## MgHfSi2O7 (C2) and biaxial strain in the (010) plane: a step-by-step search for a wanted minimum direct gap

Suppose we want the minimum direct gap of MgHfSi2O7 (C2) to be 4.696 eV, within 0.010 eV. At which biaxial strain in the (010) plane does this happen? We find out through calculations with PBE, run in the unnamed plane-wave code. Only -2.4, -1.2, 0, +1.2 and +2.4 % are available as settings for the runs, and any answer must be chosen from among them.

The first run is made at -1.2 % and gives a value of 4.786 eV. The value is above the target. Since one run does not show the direction, we try 0 % next and get 4.855 eV.

A linear estimate from the last two runs points to roughly -2.8 %. The nearest setting we can use is -2.4 %, which gives 4.697 eV. This is close enough to 4.696 eV to count as a match, so no further runs are needed. In total we made three runs.